# Selecting among crystals of four elements by band gap

Among 14 crystals of four elements, one is to be found whose band gap equals 1.28 eV within a tolerance of 0.10 eV. The candidates are calculated one after another, with LDA in GPAW. Before the values were computed, the structures were relaxed with PBEsol. The mean atomic mass of each candidate is already known and is listed below.

\begin{tabular}{lrr}
\hline
candidate & structure & mean atomic mass (u) \\
\hline
Si2GeSnO8 & C2 & 31.29 \\
ZrTi2TaSi4 & Pmm2 & 60.03 \\
AlGaSbN3 & Cc & 43.41 \\
Pb3TeSeS & P3m1 & 143.37 \\
TaPb2BiO6 & Pmm2 & 90.03 \\
Sc2AlGaSe6 & R3 & 66.04 \\
GaIn3Sb3As & Pmm2 & 106.80 \\
MgZn2CdO4 & Amm2 & 41.43 \\
HfSiSnO6 & P2 & 46.81 \\
CoNi4Pt3Si8 & Pm & 68.98 \\
SiGeN2O & Cc & 28.95 \\
Si3Ge3PbC & Cm & 65.17 \\
Al2GaIn2Sb5 & C2 & 96.21 \\
Sr4Zr3HfO12 & P4/m & 49.73 \\
\hline
\end{tabular}

The selection is guided by earlier results for crystals of four elements, in which a higher mean atomic mass mostly accompanies a smaller band gap.

The first candidate is Sr4Zr3HfO12, and its band gap is found to be 3.72 eV. The value lies above the target. A candidate with a higher mean atomic mass is therefore needed, and Al2GaIn2Sb5, with 96.21 u, is calculated, giving 0.34 eV. From a linear estimate based on the last two results, the target should be met at a mean atomic mass near 83.28 u. The closest candidate left is TaPb2BiO6, with 90.03 u, for which 1.31 eV is obtained. This crystal meets the target within the tolerance, and no further candidates are examined after three runs.